Here we search for the strain along [001] under uniaxial stress that gives V2W3 (C2/m) a volume per atom of 15.122 Å³, with a tolerance of 0.010 Å³, by running PET-MAD-S 1.6 calculations in UPET. Runs are available at 0, +1.2, +2.4 and +3.6 % and at no other settings.

Starting at 0 %, the calculation returns 15.045 Å³.

It helps to recall that stretching a crystal usually gives it more volume. With the value too low, this points us toward +2.4 %, which gives 15.183 Å³.

A straight line through the last two runs reaches the target at about +1.3 %. The nearest available setting is +1.2 %, which gives 15.116 Å³.

That result is close enough to 15.122 Å³, and we can stop.